The share of P replaced by Te required for the lattice parameter a of GaIn3P4 (P-43m) to reach 5.85 Å, within a tolerance of 0.01 Å, is located by a series of LDA runs in SIESTA. The accessible settings were limited to 0, 6.25, 12.5 and 25 %, and no intermediate values were considered.

An initial run at 25 % yields 5.96 Å. The value from the first run at an extreme setting was found to be too high, which left settings on one side only. 6.25 % was taken next and gave 5.80 Å.

Linear estimation based on the last two runs gives a setting of about 12.1 %. The run at 12.5 %, the closest available, results in 5.85 Å. With this value, the target of 5.85 Å is reached within the tolerance after three runs, and the search was stopped.

All runs described above are listed in the table below in the order in which they were performed.

```
share replaced (%),a (Å)
25,5.96
6.25,5.80
12.5,5.85
```